Goal: a density of states near the Fermi level of 0.81 states/eV per atom, within 0.03 states/eV per atom, among 14 crystals that contain cobalt. Candidates are calculated singly with PBEsol in FLEUR. The geometries are those obtained by relaxing each crystal with PBE.

The table below lists the mean atomic mass of every candidate, known beforehand.

```
candidate           mean atomic mass (u)
FeCo2Pd (P4mm)                     70.03
CoNi6Pt (P4/mmm)                   75.77
MnFeCo3Ni3 (P-4m2)                 57.96
TiCo3 (Cu3Au type)                 56.17
ScCo2Si2 (I4/mmm)                  43.80
Co2PI (P-6m2)                      68.94
Co2NiRh (Pmm2)                     69.87
FeCoNi3Pt3 (P-4m2)                109.51
Fe3Co2Pt (Cmmm)                    80.08
Co2NiPt (Pmmm)                     92.91
MnCo2Ge (Heusler)                  61.36
Al2CoNi (P4/mmm)                   42.90
Al3Co2Cu (C2/m)                    43.73
FeCo (Imma)                        57.39
```

For crystals that contain cobalt, earlier results link mean atomic mass and density of states near the Fermi level: where the mean atomic mass is higher, the density of states near the Fermi level is mostly higher. This trend guides the choice.

First comes ScCo2Si2, whose density of states near the Fermi level is 0.53 states/eV per atom. Too low, so we move to a higher mean atomic mass. For MnCo2Ge, with 61.36 u, the result is 0.33 states/eV per atom. The rule of thumb fails for MnCo2Ge, whose result moved away from the target. The mean atomic mass is therefore not the only thing that counts. Being below the target, the result points to a crystal with a higher mean atomic mass. For Co2NiPt, with 92.91 u, the calculation gives 1.15 states/eV per atom. A straight line through the last two points reaches the target at a mean atomic mass near 79.83 u. Closest among the rest is Fe3Co2Pt, with 80.08 u, giving 1.00 states/eV per atom. A straight line through the last two results puts the target at a mean atomic mass of about 63.83 u. Of the remaining candidates, Co2PI comes nearest, at 68.94 u, and gives 0.82 states/eV per atom. This is the crystal sought. It was found after five runs.